### Searching among crystals that contain bismuth for a chosen band gap

Out of 13 crystals that contain bismuth, one is sought whose band gap equals 1.9 eV within 0.1 eV. The band gap is computed candidate by candidate with HSE06@PBE in GPAW. Before these calculations, all structures had been relaxed with r2SCAN+D3(BJ).

The following table gives the known mean atomic mass of each candidate.

| candidate | mean atomic mass (u) |
|---|---|
| Bi2Te2O (P4/nmm) | 137.8 |
| BiSbTe3 (C2/m) | 142.7 |
| InBiS3 (Cm) | 84.0 |
| BiBr (C2/m) | 144.4 |
| BiSbTe3 (P2/m) | 142.7 |
| Na2Bi2SO3 (Imm2) | 68.0 |
| AgBiCl2O (Cmcm) | 80.7 |
| BiSb3Te2Se4 (Cm) | 114.5 |
| BiSbTe2Se (Cm) | 133.0 |
| BiF5 (P6_3/mmc) | 50.7 |
| BiSb3Te2Se4 (Pm) | 114.5 |
| Hg3Bi2S2Cl8 (C2/m) | 91.2 |
| InBi2SbS6 (Cm) | 84.7 |

For crystals that contain bismuth, the band gap has mostly decreased as the mean atomic mass increased in earlier results. The choice of the next candidate follows this pattern.

First, BiSb3Te2Se4 (Cm) is examined. Its band gap is 0.9 eV.

The value falls short of the target, so the search moves to a lower mean atomic mass. The next candidate, InBi2SbS6, has 84.7 u. It yields 1.7 eV.

Drawing a straight line through the two latest results gives a mean atomic mass of roughly 77.2 u. Among those left, AgBiCl2O lies nearest, at 80.7 u. It yields 2.7 eV.

Since the result is too high, a candidate with a higher mean atomic mass is chosen. InBiS3 has a mean atomic mass of 84.0 u and gives 1.9 eV.

This crystal is therefore the one sought, and the search ends.